Tuning the density of NiB (Cmcm) by biaxial strain in the (100) plane

Which biaxial strain in the (100) plane brings the density of NiB (Cmcm) to 7.443 g/cm³, within 0.008 g/cm³? PBEsol calculations in GPAW are made at several settings to find out. Runs are available only at -2.4, -1.6, -0.8 and 0 %.

A first calculation at 0 % yields 7.342 g/cm³. It is known that stretching a crystal usually lowers its density. The value so far being too low, -1.6 % was chosen next and gave 7.441 g/cm³. The target of 7.443 g/cm³ is met within the tolerance, and the search is complete.